**Which of the crystals of space group Pm has the wanted band gap**

The aim was to find, among 11 crystals of space group Pm, one whose band gap is 3.85 eV to within 0.10 eV, calculating candidates one after another with RPBE in Quantum ESPRESSO. Before the calculations, the structures were relaxed with a different method, PBEsol.

Below, each candidate is shown with its known mean atomic mass.

| candidate | mean atomic mass (u) |
|---|---|
| K2S3N2O3 | 25 |
| TaSbO5 | 55 |
| Si2GeN4 | 26 |
| HfSi3Ge2N8 | 37 |
| Cs2S3N2O3 | 44 |
| Zn4Te2SeS | 78 |
| ZrHfTi2O8 | 41 |
| ZrHfTi2Se8 | 83 |
| Rb2S3N2O3 | 34 |
| Tl2S3N2O3 | 58 |
| ZrCo2NiGe4 | 70 |

The choice is guided by earlier results for crystals of space group Pm, in which a higher mean atomic mass mostly came with a smaller band gap.

The search began with ZrHfTi2O8, with a result of 2.94 eV. This is too low, so we turned to a crystal with a lower mean atomic mass: Si2GeN4, whose mean atomic mass is 26 u, gives 3.85 eV. With this the target of 3.85 eV is met within the tolerance, and this crystal is the answer.